Searching crystals of space group P-4m2 for a chosen minimum optical phonon frequency

Out of 9 crystals of space group P-4m2, which one comes to a minimum optical phonon frequency of 218 cm⁻¹, within 3 cm⁻¹? We check the candidates one after another with PW91 in VASP 6.6.1. From previous calculations, the candidates have these values of mean nearest-neighbour distance:

\begin{tabular}{lr}
\hline
candidate & mean nearest-neighbour distance (Å) \\
\hline
CdZnS2 & 2.4228 \\
CdHgS2 & 2.5768 \\
HgCdSe2 & 2.6938 \\
SiSn2Pb & 2.7500 \\
ZnCdTe2 & 2.7361 \\
Si7Ge8Sn & 2.4515 \\
HfSiC2 & 2.0056 \\
ZnCdO2 & 2.0663 \\
GeSn3 & 2.7619 \\
\hline
\end{tabular}

The choice is guided by a pattern seen earlier in crystals of space group P-4m2. Those whose mean nearest-neighbour distance is larger mostly have a lower minimum optical phonon frequency.

Si7Ge8Sn goes first, and its minimum optical phonon frequency comes out at 44 cm⁻¹.

The value lies below the target. A crystal with a smaller mean nearest-neighbour distance should help, so HfSiC2 (2.0056 Å) is next, giving 216 cm⁻¹.

So this is the crystal we set out to find, and it took two runs to get there.